### Finding the biaxial strain in the (001) plane that gives Zn2CdO3 (I-4m2) the volume per atom we want

Suppose we want the volume per atom of Zn2CdO3 (I-4m2) to be 12.530 Å³, give or take 0.006 Å³. What biaxial strain in the (001) plane is needed? Calculations with LDA, using GPAW, will tell us. Only the following settings are available for the runs: -0.75, 0, +0.75 and +1.5 %.

We begin at 0 %, which gives 12.480 Å³. With the value currently too low, we can use the fact that stretching a crystal usually gives it more volume. This points us to +1.5 %, which gives 12.550 Å³.

A straight line through the last two runs reaches the target at about +1.07 %. The nearest setting available is +0.75 %, which gives 12.518 Å³. So no available setting is close enough. The target of 12.530 Å³ lies between the results of the neighbouring settings +0.75 % and +1.5 %, both outside the tolerance. We report +0.75 % as the closest, with 12.518 Å³, and note that a straight line between the two results reaches the target at about +1.03 %.

The runs discussed above are collected in the table below, in the order in which they were carried out.

| strain (%) | volume per atom (Å³) |
|---|---|
| 0 | 12.480 |
| 1.5 | 12.550 |
| 0.75 | 12.518 |